Strain along [11-20] under uniaxial stress required for a given uniaxial stress of HfTiCN (R3m)

The aim is to find the strain along [11-20] under uniaxial stress at which the uniaxial stress of HfTiCN (R3m) reaches 1.886 GPa, within 0.400 GPa. This is determined with PET-MAD-S 1.6 calculations in UPET 0.3.1. Runs are available at -1, -0.5, +0.5 and +1 % and at no intermediate or further settings.

The first calculation is done at +1 % and gives 3.728 GPa. So far the result is too high. From physics, more stretching needs more tensile stress. Accordingly, +0.5 % was run next, and it gave 1.788 GPa.

The result is within the tolerance, which ends the search. In total, two runs were needed. An interpolation between the runs gives about +0.525 % for exactly 1.886 GPa.